Progress on finding a wanted volume per atom among crystals of two elements

Which of 14 crystals of two elements has a volume per atom of 14.22 Å³, within 0.80 Å³? We calculate the volume per atom one candidate at a time with r2SCAN in VASP 6.6.1.

Each candidate comes with a known mean atomic mass, listed below.

\begin{tabular}{lrr}
\hline
candidate & structure & mean atomic mass (u) \\
\hline
Sb2Se3 & Pnma & 96.09 \\
LiCl & rock salt & 21.20 \\
Mo2Br & cubic Laves & 90.60 \\
SiC & NiAs type & 20.05 \\
GeSe & Pnma & 75.80 \\
BiTe & zinc blende & 168.29 \\
CuSb & Imm2 & 92.65 \\
NbP & P4/nmm & 61.94 \\
Co3Si & P6\_3/mmc & 51.22 \\
HfC & wurtzite & 95.25 \\
CaPb3 & Cu3Au type & 165.42 \\
GaSe & P6\_3/mmc & 74.35 \\
NiGe & zinc blende & 65.66 \\
ZnO & R-3m & 40.69 \\
\hline
\end{tabular}

Among crystals of two elements, a higher mean atomic mass mostly goes with a larger volume per atom, according to earlier results. The search uses this to pick candidates.

For Sb2Se3, the first candidate, we get 28.97 Å³. We are above the target and move to a lower mean atomic mass: ZnO, at 40.69 u, yields 9.78 Å³. By linear estimate from the last two results, the target lies near a mean atomic mass of 53.51 u. The closest remaining candidate, Co3Si at 51.22 u, gives 10.59 Å³. The linear estimate through the last two points is a mean atomic mass of 98.41 u. The nearest candidate still open is HfC, with 95.25 u. The result is 14.72 Å³. With this result the crystal matches 14.22 Å³, and the search stops after four runs.